The aim is to find which of 10 films that contain silicon has a work function of 4.651 eV, within 0.020 eV. The work function is calculated for one candidate at a time with PBE in VASP 6.6.1.

Earlier calculations provide the mean nearest-neighbour distance of each candidate, as listed below.

```
candidate        crystal structure                    film  mean nearest-neighbour distance (Å)
PtIrSi2(010)                Pmc2_1                  12.2 Å                               2.3942
Ti2PdPtSi2(100)             Pmn2_1                   3.8 Å                               2.5052
NiPdSi2(100)                Pmn2_1                  11.9 Å                               2.3237
CoNi2Si6(100)                 Immm                   7.6 Å                               2.3278
ScNbSi2(010)                Pmc2_1                  10.4 Å                               2.5318
Pd2SiGe(100)                Pmn2_1                   6.9 Å                               2.4319
NiRuSi2(010)                Pmn2_1                  16.4 Å                               2.3421
Zr2TiNiSi4(100)                  –  8 Å, Ni at the surface                               2.4692
LaMn2Si2(101)               I4/mmm                   7.5 Å                               2.4717
TiTaSi4(110)                  F222                   8.3 Å                               2.5227
```

Among films that contain silicon, a larger mean nearest-neighbour distance has mostly come with a smaller work function in earlier results. The search used this to decide which candidate to try. ScNbSi2(010) is calculated first, with a result of 3.706 eV. This is too low, so a crystal with a smaller mean nearest-neighbour distance is next: NiPdSi2(100), whose mean nearest-neighbour distance is 2.3237 Å. It gives 4.644 eV. This crystal is therefore the one the search was looking for.